### The volume per atom of CdCu2SnTe4 (I-42m) as a function of strain along [110] under uniaxial stress: locating a target value

The aim here is to find the strain along [110] under uniaxial stress at which the volume per atom of CdCu2SnTe4 (I-42m) comes to 29.331 Å³, within 0.010 Å³. Each step is a PBEsol calculation run in GPAW 26.7.0. Since calculations could be done at 0, +1, +2 and +3 % only, the question must be answered among these values.

We begin at +1 % and obtain 29.437 Å³. 0 % is the next choice: the value is too high, and stretching a crystal usually gives it more volume. It yields 29.332 Å³. That is close enough to 29.331 Å³, and the search stops after two runs.